Runs with PBEsol in VASP 6.6.1 determine at which pressure the mean nearest-neighbour distance of Co2Si (P6_3/mmc) equals 2.275 Å, within 0.002 Å. Our setup supports runs at 0, 4, 8 and 16 GPa only.

The search begins at 16 GPa, with a result of 2.243 Å. Because pressure usually brings the atoms closer together, a result that is too low points to 8 GPa as the next setting. That run gives 2.263 Å. From a linear estimate on the last two points, the target lies at about 3.2 GPa. The run at the nearest setting, 4 GPa, gives 2.274 Å. That is within the tolerance, which ends the search after three runs.

The table below gives each run in turn, in the order in which it was made.

```
pressure (GPa)  mean nearest-neighbour distance (Å)
16                                            2.243
8                                             2.263
4                                             2.274
```